The target is a maximum gap near the Fermi level of 1.987 eV within 0.040 eV. Candidates are 9 point defects in crystals that contain gallium, calculated successively with r2SCAN in the unnamed code.

From earlier calculations, the candidates have the following distances to the site's neighbours:

```
candidate   crystal structure                      defect  mean distance to neighbours (Å)
ZnGaNO                 Pca2_1  Ti-doped, cell of 32 atoms                             1.91
InGaZnO4                  R3m  Si-doped, cell of 28 atoms                             1.76
Ga2Ag2TeS3                 C2   P-doped, cell of 32 atoms                             2.37
Al7GaP8                    Pm  Ge-doped, cell of 32 atoms                             2.44
Sc3Ga2InN6                 Cm   O-doped, cell of 24 atoms                             2.27
Ga3B4P7                 I-4m2                    12.5% Al                             2.30
Al4GaSb5                 Imm2  Te-doped, cell of 30 atoms                             2.77
AlGa2In2P5                 Cm  Sn-doped, cell of 30 atoms                             2.58
NbGaO4                   C2/m  Pb-doped, cell of 36 atoms                             2.27
```

For point defects in crystals that contain gallium, earlier results link a larger distance to the site's neighbours mostly to a smaller maximum gap near the Fermi level. This guides the selection.

1. We start with Te-doped Al4GaSb5, whose maximum gap near the Fermi level comes out as 1.216 eV.
2. This is too low, so a crystal with a smaller distance to the site's neighbours follows: O-doped Sc3Ga2InN6 (2.27 Å), giving 1.807 eV.
3. Since the value lies below the target, we turn to Ti-doped ZnGaNO, whose distance to the site's neighbours is smaller at 1.91 Å. It gives 1.999 eV.

This crystal meets the target of 1.987 eV, ending the search after three runs.